At which strain along [100] under uniaxial stress does TaWMo (Fmm2) have a transverse strain of −0.4 %? A deviation of up to 0.1 % is accepted. The search uses PBE calculations run in VASP. Calculations can be performed at -3, -1.5, +1.5 and +3 % and at no other setting.

Run 1: −3 %. Result: 0.9 %. The last result was too high. It follows from physics that a crystal that is stretched in one direction usually shrinks across it. The search accordingly proceeds to −1.5 %. The run gives 0.4 %. Drawing a straight line through the last two runs puts the target at about +0.9 %. The run is made at +1.5 %, as close as possible. It gives −0.4 %. The target of −0.4 % is met within the tolerance. The search stops here.